Task: among 10 crystals that contain indium, identify one whose bulk modulus is 35.9 GPa to within 5.0 GPa. The bulk modulus is obtained with MACE-MPA-0 calculations in MACE, one crystal at a time.

We begin with the mean nearest-neighbour distance of each candidate, known from earlier calculations.

| candidate | structure | mean nearest-neighbour distance (Å) |
|---|---|---|
| Al4InAs2P3 | Imm2 | 2.42 |
| Al2Ga3InSb6 | P31m | 2.70 |
| AlIn5N6 | P31m | 2.07 |
| GaIn2As2N | P3m1 | 2.35 |
| In3Ni4Ag3 | P2/m | 2.61 |
| LiInS2 | P3m1 | 2.43 |
| Al3In3Ni4 | P2/m | 2.47 |
| LuInN2 | P4/mmm | 2.35 |
| YSc2In2N5 | C2/c | 2.28 |
| AlIn2TlSbAs3 | Cm | 2.62 |

Earlier results for crystals that contain indium show that those with a larger mean nearest-neighbour distance mostly have a lower bulk modulus. This guides the choice.

Starting with GaIn2As2N, the calculated bulk modulus is 65.2 GPa.

Above target, so the next candidate has a larger mean nearest-neighbour distance. This is LiInS2, at 2.43 Å, giving 34.3 GPa.

This is the crystal we were looking for, so the search ends here.